Which of the crystals that contain gallium has the effective electron mass we want?

We search 15 crystals that contain gallium for one with an effective electron mass of 0.32 mₑ, allowing 0.02 mₑ either way. Each candidate is calculated on its own, with PBEsol in Quantum ESPRESSO. Each candidate's minimum direct gap is known from earlier calculations, as shown in this table:

| candidate | minimum direct gap (eV) |
|---|---|
| AlGa4InAs6 (Cm) | 0.36 |
| YSc3Ga3In2N9 (P31m) | 2.00 |
| AlGaO3 (R3c) | 3.99 |
| Ga3AsP2O12 (C2) | 3.88 |
| YScGa2N4 (Pm) | 1.94 |
| Ga3In2As3P2 (Cm) | 0.38 |
| AlGa4AsP4 (R3m) | 1.30 |
| Al2GaInP4 (Pm) | 1.41 |
| Ga2CdO4 (Cc) | 1.02 |
| MgZnAl3GaO8 (R3m) | 3.91 |
| Ga2O3 (R-3c) | 2.95 |
| AlGa3In2P6 (P3m1) | 0.77 |
| Al2GaIn4P7 (R3m) | 0.82 |
| Ga8As5P3 (Amm2) | 0.88 |
| AlGa5As4P2 (R3) | 0.82 |

Earlier results tell us something useful about crystals that contain gallium: when the minimum direct gap is larger, the effective electron mass is mostly larger as well. This guides which candidate we pick.

For Ga8As5P3, the first one we try, the effective electron mass is 0.06 mₑ. That is too low, so next we try a crystal with a larger minimum direct gap: Ga2O3, whose minimum direct gap is 2.95 eV. It gives 0.23 mₑ. We are below the target, which points to a larger minimum direct gap. The next candidate is MgZnAl3GaO8, with a minimum direct gap of 3.91 eV, and it gives 0.33 mₑ. So this is the crystal we were looking for, and the search stops here after three runs.